Which of 10 crystals of the CsCl type that contain cobalt has a lattice parameter a of 2.86 Å, within 0.01 Å? The lattice parameter a is calculated with PBEsol in VASP, one candidate at a time.

The candidates and their known mean atomic masses are as follows.

```
candidate,mean atomic mass (u)
CoAg,83
CoPd,83
ZnCo,62
CoPb,133
MnCo,57
HfCo,119
VCo,55
CoPt,127
AlCo,43
NbCo,76
```

In crystals of the CsCl type that contain cobalt, as earlier results show, the lattice parameter a mostly rises with the mean atomic mass: a higher mean atomic mass goes with a larger lattice parameter a. This guides the search.

First comes AlCo, with a lattice parameter a of 2.82 Å. The result is below the target. A crystal with a higher mean atomic mass is next, VCo at 55 u, and it gives 2.86 Å. That matches the target of 2.86 Å, so this is the crystal sought. The search stops here.